Choosing biaxial strain in the (0001) plane to set the volume per atom of TaWMoN3 (R3)

Using PBE in VASP, I look for the biaxial strain in the (0001) plane at which TaWMoN3 (R3) reaches a volume per atom of 10.614 Å³, within 0.020 Å³. Available settings: -1.5, -0.75, 0, +0.75 and +1.5 %. Calculations at other settings are not possible.

The first run, at 0 %, gives 10.508 Å³.
My current result is too low, and stretching a crystal usually gives it more volume. I therefore chose +1.5 % and obtained 10.732 Å³.
From a straight line through the last two points, the target lies at roughly +0.71 %. I use +0.75 % and get 10.620 Å³.
The value is close enough to 10.614 Å³, so I end the search after three runs.